Finding the pressure that gives ZnGeN2 (Ima2) a chosen density

At which pressure does the density of ZnGeN2 (Ima2) reach 5.3 g/cm³, within 0.1 g/cm³? Calculations with PET-OMat-S in UPET 0.3.1 answer this. Runs can be made at 0, 5, 10, 15 and 20 GPa only.

At 15 GPa, the first result is 6.0 g/cm³. The last result was too high. In general, pressure raises the density. This led to 10 GPa as the next setting, with a result of 5.7 g/cm³. A linear estimate from the last two runs puts the target near 3.3 GPa. The closest setting is 5 GPa, which gives 5.3 g/cm³. The value is within the tolerance of the target, so the search stopped.